### Locating a required surface energy among films with (10-11) faces

Among 9 films with (10-11) faces, we seek a surface energy of 0.29 J/m², within 0.03 J/m². Each trial is one PBE calculation in VASP.

From earlier calculations, the candidates have the following values of mean nearest-neighbour distance.

| candidate | crystal structure | film | mean nearest-neighbour distance (Å) |
|---|---|---|---|
| IrTe2(10-11) | CdI2 type | 8.6 Å | 2.6162 |
| Sb(10-11) | R-3m | 14.4 Å | 2.9642 |
| ZnSnO3(10-11) | R-3 | 8.8 Å | 2.0096 |
| In2Sb3(10-11) | P-3m1 | 14.3 Å | 3.0076 |
| Sn4P3(10-11) | R-3m | 6.9 Å | 2.6690 |
| AgAu4(10-11) | R-3m | 5.0 Å | 2.7909 |
| Ni3S2(10-11) | R32 | 4.1 Å | 2.2121 |
| AlCu(10-11) | R-3m | 9.6 Å | 2.4885 |
| MgAl4(10-11) | R-3m | 10.1 Å | 2.7667 |

For films with (10-11) faces, earlier results show that those with a larger mean nearest-neighbour distance mostly have a lower surface energy, so the choice follows mean nearest-neighbour distance.

We start with In2Sb3(10-11): 0.21 J/m².

To bring the value up, we choose a smaller mean nearest-neighbour distance. Sb(10-11) has 2.9642 Å and gives 0.30 J/m².

This is the crystal sought, found after two runs.